### WMoSe4 (P-3m1): adjusting biaxial strain in the (0001) plane to reach a chosen density

At which biaxial strain in the (0001) plane does the density of WMoSe4 (P-3m1) come to 7.75 g/cm³, within 0.03 g/cm³? We answer this with PBE+D3(BJ) runs in VASP 6.6.1. We can run the calculations only at 0, +1.5, +3 and +4.5 %.

At 0 % the calculation returns 8.33 g/cm³. So far the value is too high, and stretching a crystal usually lowers its density. This points to +3 % as the next setting. It gives 7.94 g/cm³. We fit a straight line to the last two runs, which hits the target near +4.5 %. The run at +4.5 %, closest to that, gives 7.75 g/cm³. The result falls within the tolerance, and the search ends.